It is to be determined at which biaxial strain in its plane the work function of NbMoS4 (single layer) is 6.056 eV, with a tolerance of 0.004 eV. PBE calculations in GPAW 26.7.0 are used for this. Only the settings -2, -1, 0, +1 and +2 % are available for the runs.

A first run was made at 0 %, giving 6.033 eV. This value is too low, and from a single run the direction of the correction cannot be told, so a second run was made at −1 %. It gave 6.012 eV. According to a straight line through the last two points, the target lies at about +1.1 %. A run at the nearest setting, +1 %, yielded 6.055 eV. The tolerance is met, so the search is ended here.